# The biaxial strain in the (001) plane at which C (diamond) attains a given volume per atom

The question is at which biaxial strain in the (001) plane the volume per atom of C (diamond) reaches 5.48 Å³, within 0.01 Å³. Calculations with PBEsol in VASP answer it. No settings other than -2.25, -1.5, -0.75 and 0 % were accessible to the calculations.

The search starts at 0 %, which gives 5.62 Å³. The value so far is too high. Since stretching a crystal usually gives it more volume, the next setting is -1.5 %, which gives 5.48 Å³. This is close enough to the target, and two runs suffice.